The target is a volume per atom of 16.4 Å³, within 0.1 Å³, among 10 crystals of space group Pm. We evaluate the candidates singly with PET-OMat-S in UPET. Each candidate comes with a known mean atomic mass, listed below.

```
candidate    mean atomic mass (u)
Ga3InN4                     47.50
Ni4PtGe3                    80.97
B4PN3                       14.53
Ta2Nb2Si3Ge                 88.07
Fe3NiSb7As                  96.12
Co2PtRuSi4                  65.79
CoAgPdSn                    97.98
Si5GeP2N6                   25.65
SiGe2Sn3N8                  45.82
ScAlGaInN4                  39.06
```

Earlier results for crystals of space group Pm show that those with a higher mean atomic mass mostly have a larger volume per atom. This guides the choice of candidates.

For ScAlGaInN4, the first candidate, we obtain a volume per atom of 13.1 Å³. The result falls short of the target. We therefore pick Ni4PtGe3, whose mean atomic mass is higher at 80.97 u, and obtain 13.3 Å³. The value falls short, so we move to Fe3NiSb7As, with a higher mean atomic mass of 96.12 u. It returns 20.1 Å³. A linear estimate from the last two results suggests a mean atomic mass of about 87.88 u. Among those left, Ta2Nb2Si3Ge is nearest, at 88.07 u. Its result is 16.4 Å³. With this result the search finds its crystal and stops after four runs.